**Searching crystals of space group I-42m for a wanted maximum atomic spin moment**

Using PBE in VASP, we calculate the maximum atomic spin moment of 10 crystals of space group I-42m one at a time until one comes to 4.166 μB, within 0.100 μB. Before starting, we gather the mean nearest-neighbour distances of the candidates from earlier calculations, as shown in the table below.

| candidate | mean nearest-neighbour distance (Å) |
|---|---|
| BaCaRu2O6 | 2.1279 |
| SrCaRu2O6 | 2.0974 |
| MnGa2Se4 | 2.4743 |
| FeCu2GeS4 | 2.2982 |
| CoCu2SiS4 | 2.2197 |
| LaTiAl2O6 | 1.9867 |
| BaRu2PbO6 | 2.1479 |
| LaSc2TiO6 | 2.1188 |
| NaMn2InS4 | 2.4509 |
| CoCu2SnS4 | 2.3034 |

For crystals of space group I-42m, earlier results suggest that the maximum atomic spin moment is mostly larger where the mean nearest-neighbour distance is larger. We let this guide the search.

Our first choice is BaCaRu2O6. Its maximum atomic spin moment is 1.325 μB.

Too low, so we move to a larger mean nearest-neighbour distance and try MnGa2Se4 (2.4743 Å). Its result is 4.206 μB.

Its value matches the target of 4.166 μB within the tolerance, so this is the crystal the search was meant to find.